### Adjusting biaxial strain in its plane to reach a target film height for WS2 (single layer)

The task is to find the biaxial strain in its plane at which WS2 (single layer) has a film height of 3.07 Å, to within 0.01 Å. I use CHGNet 0.3.0+D3(BJ) in the chgnet package for the runs. The available settings are 0, +1, +2 and +4 %. I cannot run the calculation at any other value.

I start at 0 %, which gives 3.16 Å. Because the first run, at the end of the range, gave a value that was too high, I could only move in one direction. I chose +1 % and obtained 3.13 Å.

Still short of the target, I go further in the same direction, to +2 %, which gives 3.11 Å. The straight line through the last two results crosses the target at about +4.0 %. At the nearest setting, +4 %, I get 3.07 Å. This result is close enough to the target of 3.07 Å, and I end the search after four runs.

For reference, here are all the runs from this workflow in the order in which they were carried out.

```
strain (%)  height (Å)
0                 3.16
1                 3.13
2                 3.11
4                 3.07
```